Search among crystals of space group P3m1 for a crystal with a given elastic constant C33

Among 11 crystals of space group P3m1, we look for one with an elastic constant C33 of 452.27 GPa within 10.00 GPa, calculating candidates one at a time with PET-MAD-S 1.6 in UPET.

Previously calculated mean nearest-neighbour distances of the candidates are given in the table below.

```
candidate	mean nearest-neighbour distance (Å)
Si5SnC6	1.898
Zn2Cd2HgSe5	2.552
Al12CuAgIr2	2.536
Ga2InAsP2	2.427
Ge11Sn	2.481
TaVC	2.087
B8Sb3As2P3	2.061
ZrCuN2	1.997
Zn2BeSeS2	2.240
GaAlP2	2.365
Ge4SnC	2.272
```

Earlier results for crystals of space group P3m1 show that those with a larger mean nearest-neighbour distance mostly have a lower elastic constant C33, which guides the choice.

First, Al12CuAgIr2 is calculated, giving 170.69 GPa. The value falls short of the target, so TaVC, with a smaller mean nearest-neighbour distance of 2.087 Å, comes next and gives 453.05 GPa. This is the crystal sought, and the search ends.